For MgGeN2 (R3m), we seek the biaxial strain in the (0001) plane that brings the band gap to 0.818 eV, allowing a deviation of 0.030 eV. The values come from VASP calculations with r2SCAN. The crystal structures had been relaxed beforehand with PBEsol. Calculations are available at -2.4, -1.2, 0, +1.2 and +2.4 % and at no other settings.

At 0 %, the starting point, the result is 0.568 eV.

This is too low. Since a single run does not show in which direction to move, a second run is made at -1.2 %. It gives 0.693 eV.

The linear estimate from the last two runs is about -2.4 %, and the nearest available setting, -2.4 %, yields 0.809 eV.

That is close enough to the target of 0.818 eV, so no further run is needed.